We search for the strain along [110] under uniaxial stress at which the density of Ba2ZrTiO6 (P4/mmm) reaches 6.27 g/cm³ within 0.01 g/cm³, computing each run with PBEsol in Quantum ESPRESSO. The setup permits runs at -3, -2, -1 and 0 %. No intermediate or further settings enter the calculation.

Starting at 0 %, we find 6.25 g/cm³. So far the value is too low. We know that stretching a crystal usually lowers its density. The next run therefore uses -2 % and returns 6.31 g/cm³. A linear estimate from the last two runs places the target near -0.7 %. We run at -1 %, the closest setting available, and obtain 6.28 g/cm³. This lies within the tolerance, and the search ends after three runs.